Which of these 12 crystals that contain oxygen has a volume per atom of 11.495 Å³, within 0.300 Å³? I answered this with vdW-DF2 calculations in SIESTA 5.4.2, one candidate after another. I already have the mean atomic mass for all candidates, as follows.

| candidate | mean atomic mass (u) |
|---|---|
| FeO2 (Fd-3m) | 29.28 |
| MgZrO3 (Cm) | 32.71 |
| Ba2TaBiO6 (Pmm2) | 76.06 |
| LiTaO3 (R-3c) | 47.18 |
| NaICl2O2 (Cmcm) | 42.13 |
| Ca3ZnO4 (P-43m) | 31.20 |
| Ba2TaBiO6 (R-3) | 76.06 |
| ZnBe3O4 (Amm2) | 19.55 |
| VAsO5 (P-1) | 29.41 |
| BaSrHf2O6 (Fm-3m) | 67.79 |
| ScGaO3 (P6_3/mmc) | 32.54 |
| NiO2 (P6_3/mmc) | 30.23 |

Among crystals that contain oxygen, a higher mean atomic mass has mostly gone with a larger volume per atom in earlier results, so I let that guide which candidate to try.

For BaSrHf2O6, the first candidate, I get 15.190 Å³. The result is too high. Next is LiTaO3, whose mean atomic mass is lower at 47.18 u, and it gives 11.279 Å³. I stopped here, since this crystal fits the target of 11.495 Å³.